### Screening crystals of space group Cm for a target effective hole mass

The question is which of 8 crystals of space group Cm has an effective hole mass of 1.577 mₑ, within 0.050 mₑ. We calculate the effective hole mass with r2SCAN in the unnamed plane-wave code, one candidate at a time. Before these calculations, the structures had already been relaxed with r2SCAN+D3(BJ).

Below are the values of band gap for all candidates, as obtained in earlier calculations.

\begin{tabular}{lr}
\hline
candidate & band gap (eV) \\
\hline
Zr2SeS3 & 1.02 \\
NaZr2HO5 & 3.27 \\
AlGa2In3Se3S3 & 1.28 \\
Mo5Te2Se8 & 0.96 \\
Zr2Se3S & 0.73 \\
In8TeSe6S & 0.83 \\
GeSn2Se5S & 0.63 \\
NaHf2HO5 & 3.49 \\
\hline
\end{tabular}

For crystals of space group Cm, previous results suggest that the band gap and the effective hole mass tend to rise together: a larger band gap mostly means a larger effective hole mass. The search makes use of this.

The search begins with AlGa2In3Se3S3, with an effective hole mass of 0.396 mₑ. The target lies higher, so we went to a crystal with a larger band gap: NaHf2HO5, at 3.49 eV, which gives 1.575 mₑ. That matches the target of 1.577 mₑ within the tolerance, and the search ends after two runs.